At which biaxial strain in the (0001) plane does the band gap of BN (P6_3/mmc) come to 3.543 eV, within 0.010 eV? We answer this with PBE calculations in GPAW 26.7.0. The structures used here had been relaxed with rev-vdW-DF2. Only the settings -0.75, 0, +0.75 and +1.5 % are available for runs.

The first run, at 0 %, gives 3.513 eV. Too low. One point gives no direction, so the second run is at +0.75 %, giving 3.459 eV. By a straight line through the last two points, the target lies near -0.42 %. At -0.75 %, the closest available, the result is 3.577 eV. The target of 3.543 eV lies between the results for -0.75 % and 0 %, which are neighbouring settings, but neither result is within tolerance. The closest is 0 %, with 3.513 eV. A straight line between the two results reaches the target at about -0.35 %.

The table lists every run above in the order it was made.

| strain (%) | band gap (eV) |
|---|---|
| 0 | 3.513 |
| 0.75 | 3.459 |
| -0.75 | 3.577 |